The biaxial strain in the (001) plane at which the density of NbWTeS3 (Pm) comes to 7.02 g/cm³, within 0.01 g/cm³, is sought. Calculations were performed with PBE+D3(BJ) in VASP 6.6.1. No settings other than -1, -0.5, 0, +0.5 and +1 % were considered in the calculations.

First, a run at 0 % is performed, giving 7.12 g/cm³. The next run used +1 %, which gave 7.00 g/cm³. This setting was chosen on the side indicated by physics, since stretching a crystal usually lowers its density and the preceding value was too high. The results at 0 % and +1 % bracket the target. A run at +0.5 %, in between, gives 7.06 g/cm³. The closest result, 7.00 g/cm³, was obtained with +1 %, but it lies outside the tolerance, as does the result for the other neighbouring setting. Of the two settings, +0.5 % and +1 %, neither reaches 7.02 g/cm³, which lies between their results. Linear interpolation gives about +0.83 %.